The task is to find a crystal with an elastic constant C12 of 164.4 GPa, within 2.0 GPa, among 13 crystals of the Cu3Au type that contain platinum. Calculations run one by one with PET-OMAD-S in UPET 0.3.1. Table of volumes per atom, one per candidate, from earlier calculations:

```
candidate  volume per atom (Å³)
Pt3Pb                    16.846
Pd3Pt                    14.610
ZrPt3                    15.936
LuPt3                    16.407
YPt3                     16.731
AgPt3                    15.252
Pt3Ge                    14.954
ScPt3                    15.412
PtRu3                    13.705
Cu3Pt                    12.320
Pt3Sn                    16.042
InPt3                    15.897
LiPt3                    13.981
```

Among crystals of the Cu3Au type that contain platinum, a larger volume per atom mostly goes with a lower elastic constant C12. This is known from earlier results. The search uses it to pick candidates.

1. First: InPt3. Result: 175.9 GPa.
2. Too high. So the next pick has a larger volume per atom. Pt3Pb, with 16.846 Å³, gives 162.1 GPa.
3. Drawing a straight line through the last two results gives a volume per atom of about 16.688 Å³. YPt3, at 16.731 Å³, is the nearest candidate left. Its result is 138.2 GPa.
4. The result for YPt3 moved away from the target, against the rule of thumb. The volume per atom is not all that counts. The search goes on. We are below the target and move to a smaller volume per atom: ZrPt3, at 15.936 Å³, yields 162.5 GPa.

This crystal fits. The search is complete after four runs.